We want the strain along [001] under uniaxial stress at which ZnSiN2 (Pna2_1) has an effective hole mass of 1.04 mₑ, with a tolerance of 0.01 mₑ. Each run is a PBEsol calculation in VASP 6.6.1. The available settings are -3, -2, -1 and 0 %. Values between them cannot be run.

The first run, at 0 %, gives 1.18 mₑ. The result of the first run, made at the edge of the range of settings, was above the target. This leaves settings on one side only. Of these, −2 % is run next, with the result 1.07 mₑ.

The linear estimate from the last two runs is about −2.5 %. At −3 %, the nearest available setting, the result is 1.03 mₑ. This lies within the tolerance around the target, and the search is complete after three runs.